Out of 9 crystals that contain silicon, I looked for one with an effective hole mass of 0.518 mₑ, within 0.100 mₑ. Each candidate was calculated in turn using PBEsol in VASP 6.6.1.

The band gap of each candidate is already known from earlier calculations and is listed in the table below.

| candidate | band gap (eV) |
|---|---|
| MgSiN2 (I-42d) | 3.4 |
| ZrSi2GeO8 (I-4m2) | 1.6 |
| CaSiAs2 (I-42d) | 0.7 |
| SiO2 (P4_32_12) | 5.6 |
| HfTiSi2S8 (I-4m2) | 0.9 |
| SiC (wurtzite) | 2.1 |
| HfSiSn2O8 (P3m1) | 2.8 |
| SiSe2 (P3_221) | 1.4 |
| Ba2SiGeF12 (C2/m) | 6.0 |

For crystals that contain silicon, earlier results suggest that a larger band gap usually goes with a larger effective hole mass. This trend helped to decide which candidate to try next. The first candidate is HfSiSn2O8, and its effective hole mass comes out as 3.219 mₑ. The value is above the target, so the next candidate has a smaller band gap. This is CaSiAs2 (0.7 eV), which gives 0.246 mₑ. Based on a straight line through the last two results, the band gap needed is about 0.9 eV. The closest remaining candidate is HfTiSi2S8 (0.9 eV), giving 0.958 mₑ. The search therefore ended without a match. On the basis of the results so far and the rule guiding the search, the crystal being sought should have a band gap between 0.7 eV and 0.9 eV, yet none of the untried candidates falls within that range. The closest result was that of CaSiAs2, at 0.246 mₑ.